We have 12 crystals that contain cobalt, and we want the one whose longitudinal speed of sound comes to 5.20 km/s, give or take 0.05 km/s. Each candidate gets its own PET-OMat-S calculation in UPET. We don't have to calculate the mean atomic mass. It is already known for all candidates:

| candidate | structure | mean atomic mass (u) |
|---|---|---|
| Co2RhIr | Cm | 103 |
| Fe4Co3Pd | Cmmm | 63 |
| HfCoNi | Imma | 99 |
| Fe2CoRh | Heusler | 68 |
| TaCo4W | F-43m | 100 |
| TaCoRuMo | Pmmm | 109 |
| Fe3Co2Pd | P4/mmm | 65 |
| Co2Ni5 | Immm | 59 |
| CoNiRu | Imm2 | 73 |
| Mn2CoCuSb2 | R3m | 79 |
| Co2Ni9Pt | P4/mmm | 70 |
| Fe2CoPt | P2/m | 91 |

Earlier results give a useful rule for crystals that contain cobalt: where the mean atomic mass is higher, the longitudinal speed of sound is mostly lower. We let this guide the choice.

Our first choice is Co2Ni5, and we get 5.94 km/s. The result exceeds the target, so a higher mean atomic mass is needed. Fe2CoPt has 91 u and gives 4.59 km/s. From the last two results, a straight line says we need a mean atomic mass of roughly 77 u. Among the remaining crystals, Mn2CoCuSb2 is nearest with 79 u. Its result is 4.55 km/s. That went the wrong way: Mn2CoCuSb2 took us away from the target. The mean atomic mass is only a rough guide. As the result falls short of the target, Fe4Co3Pd, with a lower mean atomic mass of 63 u, is calculated next and gives 5.20 km/s. This is the crystal we were looking for, so the search ends here.